Which of 9 crystals that contain aluminium has a formation energy of -0.33 eV/atom, within 0.04 eV/atom? The formation energy is calculated with PET-MAD-S 1.6 in UPET, one candidate at a time.

For each candidate, the mean atomic mass is already available:

```
candidate          mean atomic mass (u)
Nb2AlCu (Pmmm)                    69.09
Al3Ag (P-6m2)                     47.20
Al4GaAs5 (I-4)                    55.23
Al7Sb5As2 (R3m)                   67.68
ScAl3Ga4P8 (Fmm2)                 40.79
TiNbAl5W (P4/mmm)                 57.44
Al2InB3N6 (Cm)                    23.77
Sc2AlInN4 (C2/m)                  35.97
Al2CdS4 (spinel)                  42.09
```

Among crystals that contain aluminium, a higher mean atomic mass mostly goes with a higher formation energy, according to earlier results. The search uses this as a guide.

The search starts with Sc2AlInN4, which gives -1.39 eV/atom. That is too low, so the next candidate has a higher mean atomic mass: Nb2AlCu, with 69.09 u. It gives -0.12 eV/atom. The last two results, on a straight line, point to a mean atomic mass of about 63.61 u. Among those left, Al7Sb5As2 is closest with 67.68 u. Its result is -0.33 eV/atom. That matches the target of -0.33 eV/atom, so this is the crystal sought. The search stops here.